## A crystal with a set mean nearest-neighbour distance among crystals that contain sodium

Goal: find among 11 crystals that contain sodium one with a mean nearest-neighbour distance of 3.41 Å within 0.06 Å. Candidates are calculated one after another using PBEsol+D3 in GPAW.

The table lists the mean atomic mass of all candidates, known beforehand.

| candidate | structure | mean atomic mass (u) |
|---|---|---|
| Na3AsS4 | I-43m | 34.02 |
| Na2SiO3 | Cmc2_1 | 20.34 |
| CsNa2P | Heusler | 52.47 |
| NaBeSb | P6_3/mmc | 51.25 |
| CsNa2As | Heusler | 63.45 |
| CsNa2Sb | Heusler | 75.16 |
| Na3SbS4 | I-43m | 39.87 |
| Na2GeO3 | Cmc2_1 | 27.77 |
| Na3PS4 | I-43m | 28.52 |
| CsNa2Bi | Heusler | 96.97 |
| NaClF2 | R-3m | 24.11 |

For crystals that contain sodium, earlier results link mean atomic mass and mean nearest-neighbour distance. A higher mean atomic mass mostly means a larger mean nearest-neighbour distance. The next candidate is chosen on that basis. First: CsNa2Bi. Result: 3.49 Å. The result is above the target. CsNa2Sb has a lower mean atomic mass (75.16 u) and is tried next. It gives 3.43 Å. This crystal fits. The search is complete after two runs.